Among 13 crystals that contain tellurium, we searched for one with a band gap of 0.45 eV, within 0.05 eV, calculating one candidate at a time with VASP at the PBEsol level.

Earlier calculations provide the formation energy for every candidate, as summarized below.

```
candidate           formation energy (eV/atom)
Cd2Hg2Te3S (Pm)                        −0.2620
CrFeTe2 (Pmma)                          0.0899
AlInHgTe2S2 (C2)                       −0.4580
SnPb6Te7 (R-3)                         −0.3614
Fe4Sb2TeSe (P-6m2)                     −0.0270
Hg5TeSe2S2 (C222)                      −0.1659
BeCd2Te2Se (I-4m2)                     −0.3888
Pt3TeSe4S (Cm)                         −0.3983
Cd5Te3Se2 (Cm)                         −0.4421
Zn4TeSe2S (I-42m)                      −0.6185
ZrCdPbTe4 (R3m)                        −0.4506
Cd4Te3S (P-43m)                        −0.4130
Zn2Be2Te3S (Cm)                        −0.4683
```

Earlier results for crystals that contain tellurium show that those with a higher formation energy mostly have a smaller band gap. This guides the choice among the candidates.

1. The first candidate is Cd4Te3S, with a calculated band gap of 0.52 eV.
2. Being too high, this led us to a candidate with a higher formation energy, namely BeCd2Te2Se (−0.3888 eV/atom), for which the calculation gives 0.94 eV.
3. Contrary to the rule of thumb, the result for BeCd2Te2Se moved away from the target, which shows that the formation energy alone does not determine the outcome. With the result above the target, we turned to Cd2Hg2Te3S, whose formation energy of −0.2620 eV/atom is higher, and found 0.00 eV.
4. On a linear estimate, the target should be met at a formation energy near −0.3227 eV/atom. SnPb6Te7, with a formation energy of −0.3614 eV/atom, is the nearest of the remaining crystals and gives 0.48 eV.

As this value agrees with 0.45 eV within the tolerance, this is the crystal sought, and the search ends here.